Which of 10 crystals that contain titanium has an elastic constant C33 of 49.23 GPa, within a tolerance of 10.00 GPa? To answer this, the elastic constant C33 is computed for each candidate in turn with PET-OMAD-S in UPET. For each candidate the volume per atom is known from prior calculations, as set out below.

| candidate | volume per atom (Å³) |
|---|---|
| HfTiWC (P-6m2) | 14.665 |
| Ti5V2C2N5 (R3m) | 9.177 |
| HfTiVN3 (P3m1) | 9.747 |
| TiWMo2Si8 (I-4m2) | 13.412 |
| TiRuWC (P-6m2) | 12.427 |
| ScTiCN (R3m) | 10.550 |
| Hf2TiNb2N5 (I4mm) | 10.689 |
| Ti3SiS8 (R-3m) | 18.398 |
| TiCdAs2 (R3m) | 24.065 |
| TiAl3 (I4/mmm) | 15.597 |

For crystals that contain titanium, the elastic constant C33 has been found in most cases to decrease as the volume per atom increases, which informs the selection of the next candidate.

The initial candidate, HfTiVN3, gives a value of 395.20 GPa. As the result is too high, TiAl3 is chosen next, its volume per atom of 15.597 Å³ being larger. It produces 202.18 GPa. This result is too high, so a crystal with a larger volume per atom is taken next: Ti3SiS8, whose volume per atom is 18.398 Å³. It gives 116.87 GPa. Because this value is above the target, the next calculation concerns TiCdAs2, whose volume per atom is larger, at 24.065 Å³. It returns 53.53 GPa. This crystal thus satisfies the condition of the search, which ends here.